The aim here is to find the biaxial strain in the (110) plane that gives Sc3V3Tl2C2 (P-4m2) a density of 7.338 g/cm³, within 0.010 g/cm³. I ran the calculations with PBE in VASP. Runs can be done at -1, -0.5, 0, +0.5 and +1 % and at no other setting.

At 0 %, the first run gave 7.393 g/cm³.

At this point the result was too high. It is known that stretching a crystal usually lowers its density, and that told me which side to search on. The next setting was +0.5 %, with a result of 7.343 g/cm³.

Since this lies within the tolerance, no further runs were needed. The search took two runs in total.